Share of N replaced by C needed for MgSiN2 (R3m) to reach a target lattice parameter c

The task was to find the share of N replaced by C at which the lattice parameter c of MgSiN2 (R3m) reached 16.5311 Å, within 0.0300 Å. This was determined with PBEsol calculations in VASP 6.6.1. Runs were restricted to 0, 7.14, 12.5 and 25 %.

The starting point was 0 %. The result was 15.9017 Å. The initial setting was at one end of the range, and the result was too low. All remaining candidates lay on one side of it. The next run used 7.14 % and gave 16.0569 Å. By linear estimate from the two latest runs, the target lay near 29.0 %. The next run used 25 % and gave 16.5134 Å. The tolerance was met, and the search ended here.